This section traces a search for the share of B replaced by Ga at which the transverse speed of sound of BP (zinc blende) equals 6.7 km/s, within 0.2 km/s, based on PET-OMAD-S calculations performed in UPET. It should be kept in mind that the calculations were restricted to 0, 25, 50, 75 and 100 %.

The first run, at 25 %, gives 5.2 km/s.
Being below the target, this result calls for a second run to fix the direction. At 50 %, the value is 4.3 km/s.
The direction of that step was wrong. Trying 0 % on the other side instead, the result is 6.7 km/s.
That result is close enough to the target, so no further runs are needed. In total the search took three runs.